## Finding the thickness of a film with (110) faces that gives HfSiO4 (I4_1/amd) a target minimum direct gap

We look for the thickness of a film with (110) faces at which HfSiO4 (I4_1/amd) has a minimum direct gap of 4.518 eV, within 0.030 eV, using PBE calculations in the unnamed plane-wave code. Calculations are available only at the following settings: 4.7, 7, 9.4 and 11.7 Å.

At 4.7 Å, the result is 3.938 eV. Starting at an extreme setting gave a value below the target. The remaining candidates therefore all lie on one side, and 7 Å is tried next. The result is 4.206 eV. Moving further in the same direction, to 9.4 Å, gives 4.404 eV. The last step went the right way but not far enough, so 11.7 Å comes next. It gives 4.497 eV. With this value inside the tolerance, no further runs are needed.

The table below lists every run described above, in the order in which it was made.

| thickness (Å) | minimum direct gap (eV) |
|---|---|
| 4.7 | 3.938 |
| 7 | 4.206 |
| 9.4 | 4.404 |
| 11.7 | 4.497 |